## The Debye temperature of crystals that contain nickel and the search for a target value

The question is which of 9 crystals that contain nickel reaches a Debye temperature of 312 K, with a tolerance of 10 K. r2SCAN+rVV10 calculations in the unnamed code test one candidate at a time. Earlier calculations give the mean nearest-neighbour distance of each candidate, as listed below.

| candidate | mean nearest-neighbour distance (Å) |
|---|---|
| Y4Ni3PtSb4 (P-43m) | 2.7513 |
| YNiSb (half-Heusler) | 2.7307 |
| Y4NiPt3Sb4 (P-43m) | 2.7852 |
| Y2NiPtSb2 (P-4m2) | 2.7690 |
| InNi (CsCl type) | 2.6854 |
| Al3NiPt (P3m1) | 2.4678 |
| MnNiO3 (R-3) | 1.8887 |
| AlNi (CsCl type) | 2.4740 |
| ZrNiF6 (Fm-3m) | 1.9836 |

The choice rests on earlier results for crystals that contain nickel, in which a larger mean nearest-neighbour distance mostly comes with a lower Debye temperature.

1. The first candidate is Y4NiPt3Sb4, and its Debye temperature comes out as 291 K.
2. Since the value is too low, YNiSb follows, with its smaller mean nearest-neighbour distance of 2.7307 Å. The result is 357 K.
3. A straight line through the last two results puts the target at a mean nearest-neighbour distance of about 2.7679 Å. Of those left, Y2NiPtSb2 comes nearest (2.7690 Å), and it gives 309 K.

Its result matches the target of 312 K within the tolerance, and the search stops after three runs.